**Finding the share of S replaced by Se that gives ReW2MoS8 (single layer) the wanted formation energy**

For ReW2MoS8 (single layer), I look for the share of S replaced by Se that brings the formation energy to -0.5259 eV/atom, with a tolerance of 0.0080 eV/atom. Each run is a MACE-MPA-0 calculation in MACE. For this question, I am limited to 0, 12.5, 50, 87.5 and 100 %.

I start with a run at 50 % and obtain -0.6120 eV/atom. This falls short of the target. To learn which way the value moves, I need a second run, and at 0 % I get -0.7342 eV/atom. If I draw a straight line through the last two results, it meets the target near 85 %. I run the closest available setting, 87.5 %, and obtain -0.5423 eV/atom. A straight line through the last two runs reaches the target at about 95 %. The nearest setting available is 100 %, which gives -0.5212 eV/atom. That meets the tolerance, and the search is complete.